The task is to find the biaxial strain in the (11-20) plane at which SiC (P6_3mc) has an in-plane stress of −5.10 GPa, within 0.90 GPa. Each trial is a PBEsol calculation in GPAW. The calculations can be carried out only at the following settings: -1.6, -0.8, +0.8 and +1.6 %.

The first run, at −1.6 %, gives −9.08 GPa. It is known that more stretching needs more tensile stress. With the present result too low, that points us towards +0.8 %, and the calculation there gives 4.31 GPa. Drawing a straight line through the two most recent results, we expect the target near −0.89 %. We therefore run at −0.8 %, the closest setting to hand, and obtain −4.47 GPa. That result is close enough to the target of −5.10 GPa, and the search ends after three runs.

All of the calculations discussed so far are summarised below, in the order in which they were made.

```
strain (%),in-plane stress (GPa)
-1.6,-9.08
0.8,4.31
-0.8,-4.47
```